# Finding a target band gap in crystals that contain indium

Goal: among 12 crystals that contain indium, find one whose band gap is 2.82 eV within 0.09 eV. Calculations use MS2 in GPAW, one crystal at a time. The structures were relaxed beforehand with r2SCAN. For all candidates, the mean atomic mass is known in advance:

```
candidate   structure  mean atomic mass (u)
InCoAuBi       Pmn2_1                 144.9
InTe        NiAs type                 121.2
GaInSb2          C222                 107.0
InAs        rock salt                  94.9
ScIn3O6            R3                  48.5
Ga2In2AsN3       P3m1                  60.8
ScInN2         P4/mmm                  46.9
In2SiGeO7          Cm                  40.2
In2AsP          P-4m2                  83.9
AlGaInP3         P3m1                  50.7
Ga2InSbP2        Imm2                  73.0
ScAl2InN4        P4mm                  33.7
```

In crystals that contain indium, a smaller band gap mostly goes with a higher mean atomic mass, according to earlier results. This guides the search. We calculate Ga2In2AsN3 first and get 0.00 eV. Below target. In2SiGeO7 has a lower mean atomic mass, 40.2 u, and gives 2.78 eV. The result meets the target of 2.82 eV, so this is our crystal.